### Finding a wanted density among crystals that contain germanium

The task is to find which of 14 crystals that contain germanium has a density of 5.94 g/cm³, within 0.30 g/cm³. The density is calculated for one candidate at a time, with MACE-MPA-0 in MACE.

Each candidate's mean atomic mass is given in the following table.

| candidate | structure | mean atomic mass (u) |
|---|---|---|
| HfSi3Ge2C2 | Cm | 54.0 |
| Pd3Ru3Si2Ge | P-6 | 83.5 |
| SiGe3O8 | C2/m | 31.2 |
| SiGeSn2O8 | Pmmm | 38.8 |
| Cu2GeS3 | Cc | 49.3 |
| Pd2Ir2SiGe | P3m1 | 116.3 |
| Na2ZnGeO4 | Pmm2 | 31.0 |
| Ge3PbTe2Se2 | C2/m | 104.8 |
| NbGe2 | Fddd | 79.4 |
| WGe2 | I4/mmm | 109.7 |
| Si3Ge4Sn3 | Cm | 73.1 |
| ZrGe2SnO8 | P-1 | 40.3 |
| Si3Ge13 | P3m1 | 64.3 |
| Ni8SiGe3 | P-6m2 | 59.6 |

Among crystals that contain germanium, a higher mean atomic mass mostly goes with a higher density. Earlier results show this. The choice of candidate follows from it.

1. The opening candidate is Na2ZnGeO4, with a result of 4.69 g/cm³.
2. The result is below the target. So a crystal with a higher mean atomic mass comes next: ZrGe2SnO8, at 40.3 u. It yields 6.43 g/cm³.
3. The last two results define a straight line. It reaches the target at a mean atomic mass of roughly 37.7 u. SiGeSn2O8, at 38.8 u, is the nearest remaining crystal. It yields 5.97 g/cm³.

This crystal is the one sought. The search ends.